Searching among crystals that contain niobium for a crystal with a chosen maximum zone-centre phonon frequency without LO shift

Among 10 crystals that contain niobium, one with a maximum zone-centre phonon frequency without LO shift of 830 cm⁻¹ within 10 cm⁻¹ is sought. The calculations use SevenNet-l3i5 in SevenNet, one candidate at a time.

Known values of mean atomic mass for the candidates are collected below.

| candidate | structure | mean atomic mass (u) |
|---|---|---|
| Ca2LaNbO6 | Fm-3m | 41 |
| HfTiNb2C4 | C2/m | 58 |
| NbSi2Ge4Pb | Pm | 81 |
| Ta3Nb | Fm-3m | 159 |
| ZrNb2Pb3O9 | Pmm2 | 70 |
| NbAl2 | P6/mmm | 49 |
| Sr3Nb2SnO9 | P4/mmm | 47 |
| ZrHfNb2O8 | P-4m2 | 49 |
| Sr3ScNbO7 | I4mm | 43 |
| Nb6AsP5 | Imm2 | 66 |

For crystals that contain niobium, earlier results indicate that maximum zone-centre phonon frequency without LO shift mostly falls where mean atomic mass is higher. The search uses this to pick candidates.

For the first candidate, Sr3ScNbO7, the maximum zone-centre phonon frequency without LO shift comes out at 726 cm⁻¹.

Since the result is too low, Ca2LaNbO6 is chosen next for its lower mean atomic mass of 41 u, and it gives 826 cm⁻¹.

This crystal is the one that was looked for, and the search ends here.